# Finding the biaxial strain in its plane that gives Sc2TeSe2 (single layer) a chosen effective electron mass

Calculations with LDA in FLEUR are used to find the biaxial strain in its plane at which Sc2TeSe2 (single layer) has an effective electron mass of 1.00 mₑ. A deviation of up to 0.02 mₑ is accepted. Relaxation of the structures was done earlier, using PBEsol. The available settings are 0, +1.2, +2.4 and +3.6 %, and no others can be run.

The first run, at 0 %, gives 0.66 mₑ. The first run used a setting at one end of the range, and its result was too low. Only settings on one side of it remain. The next run uses +2.4 % and gives 0.85 mₑ. By a linear estimate from the last two runs, the target lies at about +4.3 %. The next run uses the nearest setting, +3.6 %, and gives 0.99 mₑ. That lies within the tolerance around the target of 1.00 mₑ. The search stops here.

The runs above are gathered in one table, in the order of calculation.

```
strain (%)  electron mass (mₑ)
0                         0.66
2.4                       0.85
3.6                       0.99
```